LuYAl2O6 (P-3m1): adjusting biaxial strain in the (0001) plane to reach a set density

The question was at which biaxial strain in the (0001) plane the density of LuYAl2O6 (P-3m1) reaches 5.97 g/cm³, within 0.01 g/cm³. We answered it with PBE calculations in Quantum ESPRESSO 7.5. Only the settings -1, 0, +1 and +2 % were available for the runs.

At 0 %, the first calculation gave 5.91 g/cm³. Because stretching a crystal usually lowers its density and the last result was too low, the next setting followed directly: -1 %. Its run gave 5.97 g/cm³. It lay within the tolerance, and the search stopped there.